For SiP2O7 (P2_1/c), we search for the share of P replaced by As that brings the longitudinal speed of sound to 7.934 km/s within 0.090 km/s. Each run is a MACE-MPA-0 calculation in MACE 0.3.16. For this question the available settings are 25, 50, 75 and 100 %. Intermediate values cannot be run.

At 25 %, the first calculation gives 8.640 km/s. Because the first run already sat at the end of the range and came out too high, every remaining setting lies on one side of it. We therefore continued with 50 % and obtained 7.955 km/s. This is within the tolerance, so the search ends here.